PBE calculations in Quantum ESPRESSO locate the biaxial strain in the (001) plane that gives Sr2TiO4 (I4/mmm) an effective hole mass of 1.458 mₑ, within 0.005 mₑ. We relax all structures with PBEsol before these calculations. We can run calculations only at -3, -2, -1 and 0 %.

The first run, at -3 %, gives 1.399 mₑ. The first run takes the outermost setting and undershoots the target. With settings available on one side only, -2 % comes next and produces 1.427 mₑ.

The linear estimate from the last two runs puts the target near -0.9 %. We run the closest setting, -1 %, and get 1.460 mₑ. This is close enough to 1.458 mₑ to meet the tolerance, so no further runs follow.